For GaInAsP (R3m), the aim was to find the strain along [11-20] under uniaxial stress at which the transverse strain came to 0.38 %, to within 0.04 %. This was done by calculations with PBE, using VASP. Calculations could be performed at -1.5, -0.75, +0.75 and +1.5 %, and at these settings alone.

At −0.75 %, the first calculation yielded 0.18 %.

Because a crystal that is stretched in one direction usually shrinks across it, and the value up to this point was too low, −1.5 % was taken as the next setting. It yielded 0.36 %. The result at −1.5 %, 0.36 %, was close enough to 0.38 %, and the search stopped there.